This section looks for the share of Ge replaced by Sn that brings the volume per atom of SiGe3 (P-4m2) to 29.1 Å³ within 0.4 Å³. Each run is a PBEsol calculation in VASP 6.6.1. Calculations are limited to this set: 0, 33.3, 50, 83.3 and 100 %.

At 0 %, our first calculation gives 22.0 Å³. The first run, at the outermost setting, gave a value that is too low. With that, the search can only move in one direction. Next comes 33.3 %, with a result of 24.7 Å³. A linear estimate from the last two runs points to about 88 %. We take 83.3 %, the closest available setting, and get 29.2 Å³. That is close enough to 29.1 Å³, and the search ends after three runs.